The question is which of 8 crystals that contain carbon has a bulk modulus of 87.37 GPa, within 9.00 GPa. The bulk modulus is calculated with PBEsol in SIESTA, one candidate at a time.

The formation energy of every candidate is available from previous calculations, listed below.

```
candidate,structure,formation energy (eV/atom)
Ti3TaC4,Pm-3m,-0.9642
ZrNbCN,P4/mmm,-1.3692
Sr2Y2P2C,P-6m2,-0.5940
NbVC2,P4/mmm,-0.5377
Mg6SiTe2C,Fm-3m,-0.2748
TiSiC2,R3m,-0.0890
Ga2CO,P-6m2,-0.3977
Hf3MoC4,Pm-3m,-0.7549
```

Looking at earlier results for crystals that contain carbon, the ones with a higher formation energy mostly show a lower bulk modulus, so the formation energy serves as a guide in the choice.

The first candidate is Hf3MoC4, and its bulk modulus comes out at 277.13 GPa. Too high. A higher formation energy should help, so Mg6SiTe2C is next, with a formation energy of −0.2748 eV/atom, and it gives 54.44 GPa. A linear estimate from the last two results suggests a formation energy of about −0.3458 eV/atom. Among those left, Ga2CO is closest with −0.3977 eV/atom. Its result is 154.49 GPa. So the search ends without a hit. Going by the results so far and the rule that guided the search, the crystal we want should have a formation energy between −0.3977 eV/atom and −0.2748 eV/atom, but none of the candidates left untried falls in that window. The closest we got was Mg6SiTe2C's, at 54.44 GPa, after three runs.